Searching crystals that contain molybdenum for a target effective hole mass

Among 8 crystals that contain molybdenum, we look for an effective hole mass of 1.506 mₑ, give or take 0.050 mₑ. The candidates are calculated one after another using optB88-vdW in SIESTA. Earlier calculations give the band gap of each candidate, listed below.

```
candidate	structure	band gap (eV)
WMoS4	P-6m2	0.889
Na4WMoO8	F-43m	4.219
WMo3S8	P-6m2	0.873
Li2MoGeO6	R-3	2.031
MoTe2	P6_3/mmc	0.708
WMoO4	P-6m2	0.430
CrMoO6	Amm2	1.466
WMoTe4	Cc	0.823
```

In earlier results for crystals that contain molybdenum, band gap and effective hole mass mostly rise together: a larger band gap tends to mean a larger effective hole mass.

We start with WMoS4, whose effective hole mass comes out as 0.727 mₑ.

That is too low, so the next candidate should have a larger band gap: CrMoO6, with 1.466 eV. It gives 1.523 mₑ.

This is close enough, so the search ends with this crystal after two runs.